# Searching among films that contain gallium for a target minimum direct gap

We search 8 films that contain gallium for one whose minimum direct gap equals 1.365 eV within 0.060 eV. Each candidate requires a calculation with r2SCAN+D3(BJ), carried out in the unnamed code.

The table below lists the mean nearest-neighbour distance of every candidate, taken from earlier calculations.

| candidate | crystal structure | film | mean nearest-neighbour distance (Å) |
|---|---|---|---|
| GaIn2AsP2(010) | Cc | 18.5 Å | 2.43 |
| GaInO3(10-11) | R-3 | 8.6 Å | 1.91 |
| Al2GaAsP2(010) | Imm2 | 3.9 Å | 2.30 |
| Ga2InN3(110) | – | 10 Å, In at the surface | 1.96 |
| ScGa2N3(110) | – | 10 Å, Sc at the surface | 1.95 |
| GaAlN2(100) | P-4m2 | 14.1 Å | 1.88 |
| GaInAsP(11-20) | R3m | 10.4 Å | 2.41 |
| Ga2O3(100) | Pbcn | 7.4 Å | 1.89 |

The choice is guided by earlier results for films that contain gallium, which show that those with a larger mean nearest-neighbour distance mostly have a smaller minimum direct gap.

Starting with Ga2O3(100), the minimum direct gap is found to be 3.174 eV.

The result exceeds the target. The next candidate therefore has a larger mean nearest-neighbour distance: GaInAsP(11-20) (2.41 Å), which gives 1.399 eV.

GaInAsP(11-20) meets the target with 1.399 eV.